The target is a minimum direct gap of 3.48 eV, with a tolerance of 0.08 eV, and the candidates are 10 crystals that contain magnesium. Their minimum direct gap is calculated individually with WC in FLEUR. All calculations use structures relaxed beforehand with PBEsol. The candidates are listed below with their mean atomic mass, which is known beforehand.

| candidate | structure | mean atomic mass (u) |
|---|---|---|
| Mg2SeS | P3m1 | 40 |
| K2MgHfO4 | C2/m | 43 |
| Mg3ZnO4 | P4/mmm | 25 |
| MgZnO2 | P-4m2 | 30 |
| Mg2AlAgSe4 | I-42m | 62 |
| Mg3ZnO4 | Cmmm | 25 |
| MgH2 | Imma | 9 |
| Mg3ZnO4 | Pm-3m | 25 |
| MgZnTe2 | P-4m2 | 86 |
| MgZnTe2 | R3m | 86 |

The selection relies on a trend found earlier for crystals that contain magnesium: a higher mean atomic mass mostly accompanies a smaller minimum direct gap.

Starting with MgZnTe2 (P-4m2), one obtains 1.52 eV. Too low a result calls for a lower mean atomic mass. The candidate MgZnO2, at 30 u, gives 1.90 eV. The value lies below the target. Choosing a lower mean atomic mass, the next candidate is Mg3ZnO4 (P4/mmm) at 25 u, giving 3.53 eV. Since this crystal matches the target of 3.48 eV, the search concludes with it.